For BaSrZr2O6 (P4/mmm), the aim is to find the pressure at which the mean nearest-neighbour distance comes to 2.2550 Å within 0.0020 Å. Calculations with PBE, carried out in Quantum ESPRESSO, settle the matter. Runs are possible at no settings other than 0, 2, 4, 6 and 8 GPa, so the question can be answered only to within the spacing of this set.

A first calculation at 0 GPa yields 2.2651 Å. It is known that pressure usually brings the atoms closer together. With the current value too high, this fixes the side on which the search must continue, and the run with 2 GPa returned 2.2554 Å. With this value inside the tolerance, the search comes to an end.